The question is which of 10 crystals of the NiAs type has a lattice parameter c of 7.53 Å, within 0.09 Å. The lattice parameter c is calculated for one candidate at a time with optB86b-vdW in VASP 6.6.1. The following table gives the known mean atomic mass for every candidate.

| candidate | mean atomic mass (u) |
|---|---|
| PdSi | 67 |
| SiPb | 118 |
| ZrTe | 109 |
| NbN | 53 |
| InSn | 117 |
| WN | 99 |
| SiSn | 73 |
| TiAs | 61 |
| TaSi | 105 |
| InS | 73 |

For crystals of the NiAs type, earlier results suggest that a higher mean atomic mass mostly goes with a larger lattice parameter c, and the choice of candidates follows this.

First candidate: TiAs, with a lattice parameter c of 6.08 Å.

The value falls short, so I move to WN, where the mean atomic mass is higher (99 u). It gives 5.80 Å.

WN does not follow the rule of thumb: its result moved away from the target. So mean atomic mass is not the whole story. The search goes on. Since the value is too low, a higher mean atomic mass is needed. SiPb has 118 u and gives 7.50 Å.

So this is the crystal that fits the target of 7.53 Å. The search ends after three runs.